Problem: at which share of Ge replaced by C does the density of Si7Ge4Sn3 (Cm) reach 4.258 g/cm³, within 0.006 g/cm³? I answer this with PET-MAD-S 1.6 calculations in UPET. Only the following settings can be computed: 0, 25, 50 and 75 %.

Starting at 75 %, I get 4.337 g/cm³. Starting from the extreme setting gave a value that is too high, so I move inward to 25 %. The result is 4.261 g/cm³. This is within the tolerance, so the search ends here after two runs.